Using PBE in VASP 6.6.1, we calculate the density of 15 crystals of space group R3m one at a time until one reaches 10.43 g/cm³, within 0.20 g/cm³. We already know the mean atomic mass of every candidate, as the table shows.

| candidate | mean atomic mass (u) |
|---|---|
| In3Pt2Sn | 142 |
| Ge2Pb5C3 | 122 |
| AlGaIn5N7 | 55 |
| Cd7Te5Se2 | 113 |
| V2CoNiSi8 | 37 |
| TiNbN2 | 42 |
| V3MnAg2O8 | 39 |
| GeSn3TeS7 | 65 |
| SiGe3 | 61 |
| Sc3GaInN5 | 39 |
| NiAgAsBr | 80 |
| MgIn3Pt2 | 126 |
| YSc2Al2N5 | 30 |
| Al2CS | 25 |
| Hf2SiGeO8 | 49 |

Earlier results on crystals of space group R3m point to a trend: where the mean atomic mass is higher, the density is mostly higher. This trend guides the choice.

First we calculate Al2CS, which gives a density of 2.59 g/cm³.

The value is too low. Next comes In3Pt2Sn, whose mean atomic mass of 142 u is higher, and it gives 10.34 g/cm³.

In3Pt2Sn gives 10.34 g/cm³, which meets the target of 10.43 g/cm³.